Which of the crystals that contain vanadium has the bulk modulus we need

The question was which of 14 crystals that contain vanadium has a bulk modulus of 277.75 GPa, to within 5.00 GPa. I calculated the bulk modulus for one candidate at a time with PET-OMAD-S in UPET. Here are the volumes per atom of the candidates, as known from previous calculations:

<table>
<tr><th>candidate</th><th>volume per atom (Å³)</th></tr>
<tr><td>V3Ag (Cu3Au type)</td><td>13.9</td></tr>
<tr><td>VRh12Sb3 (Im-3m)</td><td>14.5</td></tr>
<tr><td>Sr2CaV2O7 (Amm2)</td><td>11.8</td></tr>
<tr><td>Ti2VCN2 (P-3m1)</td><td>9.2</td></tr>
<tr><td>Ti3VC2N2 (R3m)</td><td>9.3</td></tr>
<tr><td>HfVB2 (Pmn2_1)</td><td>10.8</td></tr>
<tr><td>ZrVN2 (R-3m)</td><td>10.1</td></tr>
<tr><td>Ti2VC3 (P-3m1)</td><td>9.5</td></tr>
<tr><td>VPd2 (Immm)</td><td>13.8</td></tr>
<tr><td>Hf2Ta3V3C8 (Pm)</td><td>10.5</td></tr>
<tr><td>HfVWC3 (P3m1)</td><td>10.3</td></tr>
<tr><td>V3W (Fm-3m)</td><td>13.6</td></tr>
<tr><td>NbVMo2 (F-43m)</td><td>15.2</td></tr>
<tr><td>Ti2NbVSi8 (Amm2)</td><td>13.8</td></tr>
</table>

Past results for crystals that contain vanadium show the volume per atom and bulk modulus moving in opposite directions for the most part, with a larger volume per atom generally meaning a lower bulk modulus. That shaped the order of the search. For V3Ag, the first candidate, the bulk modulus came out as 164.20 GPa. Since the result is below the target, I picked Ti3VC2N2, whose volume per atom is smaller, at 9.3 Å³. It came out at 261.69 GPa. With the result too low, I turned to Ti2VCN2, which has a smaller volume per atom (9.2 Å³), and obtained 278.67 GPa. So this is the crystal in question, and the search ended after three runs.